### Matching a target minimum direct gap within crystals of two elements

The aim is to identify, among 10 crystals of two elements, a crystal with a minimum direct gap of 5.4 eV within 0.2 eV, calculating the minimum direct gap of one candidate after another with r2SCAN+D3(BJ) in GPAW. Before these calculations, each structure was relaxed with r2SCAN.

What is known beforehand is the mean atomic mass of each candidate, as given below.

| candidate | structure | mean atomic mass (u) |
|---|---|---|
| GeO2 | rutile | 35 |
| Ca2Pb | antifluorite | 96 |
| CaCl2 | fluorite | 37 |
| Cu2O | Pn-3m | 48 |
| CdS | wurtzite | 72 |
| Ag2S | Pn-3m | 83 |
| AlN | rock salt | 20 |
| GeO2 | I-42d | 35 |
| CO2 | I-42d | 15 |
| Ga2Se3 | Imm2 | 75 |

The choice is guided by earlier results for crystals of two elements, in which the minimum direct gap mostly falls as the mean atomic mass rises.

The calculation for Ca2Pb, the first candidate, yields a minimum direct gap of 1.0 eV. As the result is too low, the search moves to a lower mean atomic mass and takes CaCl2 (37 u), which comes out at 5.4 eV. This meets the target of 5.4 eV within the tolerance, so this crystal is the match, after two runs.